Target maximum zone-centre phonon frequency without LO shift in crystals that contain cadmium

Which of 10 crystals that contain cadmium has a maximum zone-centre phonon frequency without LO shift within 20 cm⁻¹ of 491 cm⁻¹? Candidates are calculated one by one with MACE-MPA-0 in MACE 0.3.16.

The following values of the bulk modulus come from earlier calculations on the candidates.

| candidate | structure | bulk modulus (GPa) |
|---|---|---|
| La2Cd3Pt3 | Amm2 | 58.05 |
| Y4CdAgHg2 | R-3m | 60.99 |
| Cd6TeSe2S3 | P3m1 | 42.58 |
| Cd2SiGeO6 | R3 | 152.02 |
| Zn2CdCuO4 | P3m1 | 112.59 |
| ZnCdSn2Sb4 | I-4 | 41.66 |
| CdCu7O8 | P3m1 | 120.13 |
| In2CdSnO6 | P-6m2 | 92.77 |
| AlCdS2Cl | P2/m | 40.07 |
| Mg4ZnCdAs4 | Pm | 45.06 |

For crystals that contain cadmium, earlier results link a higher bulk modulus with a higher maximum zone-centre phonon frequency without LO shift in most cases. Candidates are picked on that basis.

For the first candidate, ZnCdSn2Sb4, the maximum zone-centre phonon frequency without LO shift comes out as 172 cm⁻¹.

The result is too low, so the next candidate has a higher bulk modulus: Zn2CdCuO4, at 112.59 GPa. It gives 485 cm⁻¹.

The result matches the target of 491 cm⁻¹ within the tolerance, so this crystal is the one sought.